**Mean nearest-neighbour distance of ZnO2 (Pa-3) as a function of biaxial strain in the (001) plane**

The question is: what biaxial strain in the (001) plane brings the mean nearest-neighbour distance of ZnO2 (Pa-3) to 1.6948 Å, to within 0.0008 Å? The calculations use PET-OMat-S in UPET 0.3.1. The available settings are 0, +1, +2 and +3 %. Values between them cannot be run.

The first run, at +1 %, gives 1.7047 Å.
Too high. A single run does not say which way to change the setting, so the next run is at +2 %. It gives 1.6996 Å.
The linear estimate from the last two runs is about +2.9 %. At +3 %, the nearest available setting, the result is 1.6948 Å.
The result meets the target of 1.6948 Å within the tolerance. The search stops here.